The runs below search for the thickness of a film with (11-20) faces that gives AlGaAsP (P3m1) an ionisation energy of 5.42 eV, allowing 0.02 eV either way. They were done with LDA in CP2K 2026.2. All crystal structures in this set come from an earlier relaxation with r2SCAN. Calculations exist at 3.9, 5.9, 7.9 and 9.8 Å. Settings in between were not run.

The first setting tried is 3.9 Å, and the result is 5.79 eV.

The first run used a setting at one end of the available range, and its value came out too high. Only settings on one side of it remain, so the next run uses 5.9 Å. It gives 5.61 eV.

Since the last step did not go far enough, 9.8 Å is tried next, and it gives 5.42 eV.

This meets the target of 5.42 eV within the tolerance. The search took three runs in total.

All runs from this section appear in the table that follows, listed in the order they were made.

\begin{tabular}{lr}
\hline
thickness (Å) & ionisation energy (eV) \\
\hline
3.9 & 5.79 \\
5.9 & 5.61 \\
9.8 & 5.42 \\
\hline
\end{tabular}